### Search over pressure for a prescribed lattice parameter a of TaSiSnC (P3m1)

The question is at which pressure the lattice parameter a of TaSiSnC (P3m1) equals 3.037 Å, to within 0.007 Å. It is answered by WC calculations carried out in SIESTA. Runs are available only at the following settings: 0, 5, 10, 15 and 20 GPa.

The initial calculation at 0 GPa yields 3.158 Å. As pressure usually shortens the lattice parameters, a value that is too high indicates on which side to continue. The next run uses 10 GPa and yields 3.076 Å. Assuming a linear dependence between the last two runs gives 14.8 GPa. The closest setting available, 15 GPa, yields 3.041 Å. This is within the tolerance, and the search ends.

Summary of all runs, in the order carried out:

```
pressure (GPa),a (Å)
0,3.158
10,3.076
15,3.041
```